Which thickness of a film with (11-20) faces gives Al2CO (P-6m2) an electron affinity of 3.017 eV, within 0.020 eV? Runs with HSEsol in VASP settle it. Before these calculations, each structure was relaxed with PBEsol. The available settings are 3.5, 5.2, 6.9 and 8.6 Å, and no others can be run.

The first run, at 6.9 Å, gives 2.630 eV.

That is too low, and one run does not show which way to go. A second run at 3.5 Å gives 3.018 eV.

That result is close enough to 3.017 eV. The search stops after two runs.